**Screening crystals that contain germanium for a target band gap**

We search 13 crystals that contain germanium for a band gap of 1.43 eV, within 0.10 eV, with one PBE calculation in GPAW 26.7.0 per candidate. Structural relaxation was carried out beforehand with PBEsol. For all candidates, the mean atomic mass is known beforehand and listed below.

```json
[
  {"candidate": "GeSe", "structure": "R3m", "mean atomic mass (u)": 75.8},
  {"candidate": "NbGe2B", "structure": "R3m", "mean atomic mass (u)": 62.2},
  {"candidate": "Ge3CO8", "structure": "C2", "mean atomic mass (u)": 29.8},
  {"candidate": "NiIrSiGe", "structure": "Pmc2_1", "mean atomic mass (u)": 87.9},
  {"candidate": "Si3Ge5Sn2", "structure": "C2", "mean atomic mass (u)": 68.5},
  {"candidate": "MgCdGeSnO6", "structure": "R3", "mean atomic mass (u)": 42.4},
  {"candidate": "GeSnPb2S6", "structure": "Amm2", "mean atomic mass (u)": 79.8},
  {"candidate": "Ti2GeSnO8", "structure": "P-1", "mean atomic mass (u)": 34.6},
  {"candidate": "SiGePbC", "structure": "I2_12_12_1", "mean atomic mass (u)": 80.0},
  {"candidate": "ZrHfTiGeO8", "structure": "P2", "mean atomic mass (u)": 43.2},
  {"candidate": "CoNiSiGe", "structure": "Pmc2_1", "mean atomic mass (u)": 54.6},
  {"candidate": "ZnAl2GeN4", "structure": "Pm", "mean atomic mass (u)": 31.0},
  {"candidate": "NiSiGe", "structure": "P6_3/mmc", "mean atomic mass (u)": 53.1}
]
```

Since earlier results for crystals that contain germanium show that a higher mean atomic mass mostly goes with a smaller band gap, the choice follows this trend. For the first candidate, CoNiSiGe, the band gap is 0.00 eV. Since the result is too low, we turn to a lower mean atomic mass and take ZnAl2GeN4 (31.0 u). It gives 1.57 eV. Linearly, the last two results point to a mean atomic mass of about 33.1 u. Among the remaining candidates, Ti2GeSnO8 (34.6 u) is closest. It gives 1.49 eV. This result is within tolerance of the target, so this is the crystal sought.